For B2TeC (R3m), the number of layers is changed until the mean nearest-neighbour distance is 1.8120 Å, within 0.0006 Å. All runs are done with rVV10 in the unnamed plane-wave code. Only the values 1, 2, 3 and 4 layers can be sampled in the calculations.

The search begins at 3 layers, which gives 1.8012 Å. Too low so far. To find the direction, a second run is made at 1 layer, giving 1.8120 Å. The value is within the tolerance. No further runs are needed. The search took two runs.